# Search over biaxial strain in the (0001) plane for a target maximum zone-centre phonon frequency without LO shift of TiAs (NiAs type)

Task: find the biaxial strain in the (0001) plane at which TiAs (NiAs type) has a maximum zone-centre phonon frequency without LO shift of 257 cm⁻¹ ± 1 cm⁻¹, using PET-MAD-S 1.6 in UPET. You can run the calculation at -0.8, 0, +0.8 and +1.6 %, but at no other setting.

We start at 0 % and obtain 267 cm⁻¹. The value is too high, and with only one run the direction is open, so a second run is made at +0.8 %. Result: 257 cm⁻¹. The result is close enough to 257 cm⁻¹, and the search ends here.